I want to find the biaxial strain in the (001) plane at which W2Mo2Se5S3 (Pm) has a minimum direct gap of 1.58 eV, within 0.01 eV. For this, I run HSE06@PBE calculations in GPAW. I took the crystal structures from a previous relaxation with PBE+D3(BJ). The protocol allows runs at -2.4, -1.2, 0, +1.2 and +2.4 % and at no other settings.

I begin with a run at +1.2 % and obtain 1.64 eV. Too high so far. Since a single point does not tell me the direction, I run at 0 % as well and obtain 1.58 eV. With this the target is met, and I close the search after two runs.